Finding the biaxial strain in the (0001) plane that gives KNbSe2 (P6_3/mmc) the minimum direct gap I want

The question is at which biaxial strain in the (0001) plane the minimum direct gap of KNbSe2 (P6_3/mmc) reaches 1.251 eV, within 0.020 eV, and PBE calculations in SIESTA 5.4.2 are used to find it. The calculations can only be done at -3, -2, -1 and 0 %, not at values in between.

A first calculation at −3 % comes out at 1.306 eV.

The first run used the setting at the very end of the range, and its result was too high, so the search continued with the settings on the only side left, beginning with −1 %. It gave 1.201 eV.

Drawing a straight line through the two most recent points puts the target near −2.0 %, so the next run is at −2 %, the closest setting available, and it yields 1.282 eV.

The search ends without a match. Between −2 % and −1 %, two adjacent settings, the result passes through 1.251 eV, but neither falls within the tolerance. The nearer of the two is −2 %, giving 1.282 eV, and a linear estimate places the target near −1.6 %.

Putting the runs together in the order they were made gives the following table.

```
strain (%)	minimum direct gap (eV)
-3	1.306
-1	1.201
-2	1.282
```